Calculations with PBEsol in the unnamed plane-wave code are used to find, among 8 crystals of space group Pc, one whose transverse speed of sound is 3.347 km/s within 0.100 km/s. Candidates are taken one at a time.

The following table lists the mean nearest-neighbour distance of the candidates, drawn from calculations carried out earlier.

| candidate | mean nearest-neighbour distance (Å) |
|---|---|
| PdPtBr4 | 2.43 |
| Mg2SiGeN4 | 1.86 |
| PdPtCl4 | 2.29 |
| Mg2SiSnN4 | 1.90 |
| Ga2CuAgTe3Se | 2.49 |
| TaNbP2 | 2.51 |
| Mg2GeSnN4 | 1.97 |
| PdPtI4 | 2.60 |

The choice is guided by earlier results for crystals of space group Pc: within that group, those with a larger mean nearest-neighbour distance mostly show a lower transverse speed of sound. The search starts with Mg2SiGeN4, which gives 4.947 km/s. Since the result exceeds the target, PdPtCl4 is chosen next for its larger mean nearest-neighbour distance of 2.29 Å. Its value is 0.940 km/s. The last two results, taken on a straight line, point to a mean nearest-neighbour distance of about 2.03 Å. Of those still untried, Mg2GeSnN4 (1.97 Å) lies closest, and it gives 3.833 km/s. The search was closed after three runs without a match. On the results so far and the rule guiding the search, the crystal sought should have a mean nearest-neighbour distance between 1.97 Å and 2.29 Å, yet none of the untried candidates falls within that interval. The closest value found was that of Mg2GeSnN4, at 3.833 km/s.